Out of 13 crystals of three elements, which one has an effective electron mass of 0.271 mₑ, to within 0.030 mₑ? I calculated the candidates one by one with PBEsol in Quantum ESPRESSO. The atomic positions and cell shapes were taken from a prior PBE relaxation. From earlier calculations, the band gap of each candidate is already known:

```
candidate	band gap (eV)
AsH4F (P6_3mc)	4.983
YCuO2 (P6_3/mmc)	2.611
AlInS3 (P6_3/mmc)	0.854
Al3InO6 (R3)	3.411
Pb2SeS (Fd-3m)	0.353
MgGeN2 (Pna2_1)	2.586
MgCdS2 (R-3m)	1.265
CsNaF2 (R-3m)	5.339
Al5As3P2 (R3m)	1.283
Sc2CdS4 (I-4)	2.291
La5ScO9 (R3)	3.745
CsReSe4 (I4_1/amd)	0.549
Zn6Se5S (P3m1)	1.110
```

In crystals of three elements, the band gap and effective electron mass have tended to move together in earlier results: a larger band gap mostly means a larger effective electron mass. That guides the search.

Starting with AlInS3, the calculated effective electron mass is 0.125 mₑ. Since the result is too low, I moved to a crystal with a larger band gap, namely Al5As3P2 (1.283 eV), which gives 0.320 mₑ. Drawing a straight line through the last two points, the target corresponds to a band gap near 1.175 eV. The nearest remaining crystal is Zn6Se5S (1.110 eV), which gives 0.097 mₑ. That is too low, so the next candidate should have a larger band gap: MgCdS2, with 1.265 eV. It gives 0.282 mₑ. With this result the crystal counts as a match for 0.271 mₑ, and no further candidates need to be checked.